**Searching crystals that contain lithium for a crystal of given mean nearest-neighbour distance**

Which of 12 crystals that contain lithium has a mean nearest-neighbour distance of 2.22 Å, within 0.04 Å? The mean nearest-neighbour distance is computed one candidate at a time with PBEsol in VASP 6.6.1. Known mean atomic mass of each candidate:

```
candidate       structure  mean atomic mass (u)
SrLi4CS             P-6m2                 22.78
Li3AlGaInO6            Cm                 27.36
LiGaSe2             P-3m1                 58.65
Li2GeTeO6              R3                 31.01
LiAuO                Cmme                 73.30
Li2CoSe2            P-4m2                 46.15
Li2AlTl           Heusler                 61.31
LiNdMgHg            F-43m                 94.02
LiCu2Sb2           I4/mmm                 75.51
LiTbBi       half-Heusler                124.95
KLiH2O2                Pm                 13.34
Cs2LiMnF6           Fm-3m                 44.17
```

Going by past results for crystals that contain lithium, those with a higher mean atomic mass mostly show a larger mean nearest-neighbour distance, and the candidate is chosen accordingly. The first candidate is LiGaSe2, with a mean nearest-neighbour distance of 2.63 Å. Too high. A lower mean atomic mass should help, so Li2GeTeO6 (31.01 u) comes next and yields 1.93 Å. A straight line through the last two results puts the target at a mean atomic mass of about 42.46 u. Closest among those left is Cs2LiMnF6 (44.17 u), which gives 2.20 Å. This crystal fits, so the search stops.